We look for the biaxial strain in the (001) plane that gives Sr2TiO4 (I4/mmm) a volume per atom of 13.52 Å³, within 0.02 Å³. Each run is a rigid-ion Morse calculation in LAMMPS 22 Jul 2025. Runs were possible at a fixed set of settings only. These were -3, -2, -1 and 0 %.

The first run is at 0 %. It gives 13.84 Å³. The search tries −1 % next and gets 13.68 Å³. The reason for this choice is simple. The value was too high, and stretching a crystal usually gives it more volume. Fitting a straight line to the last two runs gives about −2.0 %. So the next run is at −2 %. It gives 13.53 Å³. That is within the tolerance, and the search ends.